# Finding the share of Mg replaced by Cd that gives MgZnO2 (P3m1) a target lattice parameter c

At what share of Mg replaced by Cd does the lattice parameter c of MgZnO2 (P3m1) reach 5.137 Å, to within 0.020 Å? This is answered with a series of PBEsol calculations in the unnamed code. Calculations can be carried out only at 0, 33.3, 66.7 and 100 %, so any answer is restricted to these settings.

A first calculation at 66.7 % returns 5.400 Å. This is too high, and one run does not show which way to go, so a second run is made at 33.3 %. It gives 5.236 Å. A straight line through the last two runs reaches the target at about 13 %. The nearest available setting is 0 %, which gives 5.124 Å. The result is close enough to 5.137 Å, and the search stops here after three runs.